Here the task is to find which share of Si replaced by Sn gives Si (diamond) a density of 5.549 g/cm³, within 0.040 g/cm³, and PET-OMAD-S calculations in UPET do the work. We're limited here, because the only settings available for a run are 0, 25, 50, 87.5 and 100 %.

First we try 100 %. That gives 5.665 g/cm³. The first run lay at the limit of the available settings, and its value is too high. Of the settings left, 50 % is taken next. The result is 4.530 g/cm³.

The target is somewhere between 50 % and 100 %. We pick 87.5 %, which lies between them, and that gives 5.461 g/cm³. The target of 5.549 g/cm³ lies between the results for the neighbouring settings 87.5 % and 100 %, and since there is nothing available between them and neither result is within the tolerance, no setting meets the target. The closest is 87.5 %, with 5.461 g/cm³. A straight line between the two would hit the target at about 93 %.